At which strain along [001] under uniaxial stress does the density of Nb3Sb (Pm-3n) equal 9.312 g/cm³, within 0.008 g/cm³? Calculations with PBEsol in the unnamed code settle it. The search is limited to -3.6, -2.4, -1.2 and 0 %. Runs cannot be made at any other setting.

The search starts at −2.4 %. The result is 9.367 g/cm³. So far the result is too high. Since stretching a crystal usually lowers its density, the search moves to 0 %. That run gives 9.261 g/cm³. The last two runs define a straight line. It meets the target near −1.2 %. The run is made at −1.2 %, the nearest setting, and gives 9.313 g/cm³. That is close enough to 9.312 g/cm³. No further runs are needed.